## Search over biaxial strain in the (001) plane for a given volume per atom of Si2GeSn3N8 (C2)

This part of the data set records a search for the biaxial strain in the (001) plane that brings the volume per atom of Si2GeSn3N8 (C2) to 12.220 Å³, to within 0.030 Å³, using calculations with PBEsol in GPAW. Calculations in this data set can be run only at -1.5, -0.75, 0, +0.75 and +1.5 %, and no intermediate settings are available.

The first run, at -1.5 %, gives 12.018 Å³.

The value so far was too low, and since stretching a crystal usually gives it more volume, the search moved to 0 %, which gave 12.304 Å³.

From a straight line through the previous two points, the target should lie at about -0.44 %. The run at -0.75 %, the closest setting available, returns 12.161 Å³.

No setting met the tolerance. -0.75 % and 0 % are neighbouring settings whose results lie on either side of the target of 12.220 Å³, but neither comes close enough. The closer of the two is -0.75 %, with 12.161 Å³, and a straight line between the two results reaches the target at about -0.44 %.